Mean nearest-neighbour distance of YNi4B (P6/mmm) as a function of biaxial strain in the (10-10) plane

This section describes a search for the biaxial strain in the (10-10) plane that brings the mean nearest-neighbour distance of YNi4B (P6/mmm) to 2.2418 Å, within a tolerance of 0.0007 Å. All runs used PET-OMAD-S in UPET 0.3.1. Only the settings 0, +1.2, +2.4 and +3.6 % are accessible in these calculations.

Starting at 0 %, we obtain 2.2285 Å. At this point the value is too low. It is known that stretching a crystal usually moves its atoms apart. Following this, we chose +1.2 %, which gives 2.2311 Å. This moved toward the target but fell short of it. Going further, to +3.6 %, gives 2.2422 Å. The result falls within the tolerance, which completes the search after three runs.